The biaxial strain in the (001) plane is sought at which Si5Ge4PbC2 (Cm) has a volume per atom of 18.656 Å³, with a tolerance of 0.020 Å³. Calculations with PBEsol in VASP decide the question. Only the settings 0, +0.5, +1 and +1.5 % can be computed.

Starting at 0 %, the result is 18.518 Å³. The current result is too low, and stretching a crystal usually gives it more volume. The search therefore moves to +1 %. Result: 18.795 Å³. A straight line through the two most recent runs puts the target at roughly +0.50 %. The next run uses +0.5 %, the closest possible setting, and yields 18.655 Å³. This meets the target: at +0.5 % the value is 18.655 Å³.